Searching films that contain tungsten for a target surface energy

Which of 13 films that contain tungsten has a surface energy of 3.05 J/m², within 0.08 J/m²? We calculated the surface energy for one candidate at a time with r2SCAN in the unnamed plane-wave code. The mean nearest-neighbour distance of each candidate is already known from earlier calculations:

```
candidate	crystal structure	film	mean nearest-neighbour distance (Å)
TiIr2WO8(001)	Immm	9.8 Å	1.9367
W3Mo2(010)	Fmmm	6.7 Å	2.6776
NbWO4(100)	Cmmm	14.0 Å	1.9636
HfWN2(11-20)	P-6m2	7.3 Å	2.1138
Ta5RuW4(110)	P4/mmm	9.0 Å	2.7040
W2MoSi4Ge2(100)	Fmm2	6.9 Å	2.5411
TaWSi4(010)	Cmmm	11.9 Å	2.5560
WMo5(100)	P2/m	10.8 Å	2.5874
TiW(010)	Cmmm	6.8 Å	2.6865
NiW(110)	P4/mmm	9.4 Å	2.5493
WMo2C3(11-20)	P-6m2	7.2 Å	2.1131
WMo2Si6(001)	C222	19.7 Å	2.5206
Al5W(10-10)	P6_322	12.8 Å	2.6770
```

Going by earlier results for films that contain tungsten, candidates with a larger mean nearest-neighbour distance should mostly have a higher surface energy, so the choice is made on that basis.

1. The search starts with Al5W(10-10), giving 2.22 J/m².
2. Since the value falls short, we chose Ta5RuW4(110), with a larger mean nearest-neighbour distance of 2.7040 Å, and obtained 3.07 J/m².

This is the crystal sought, so the search ends here.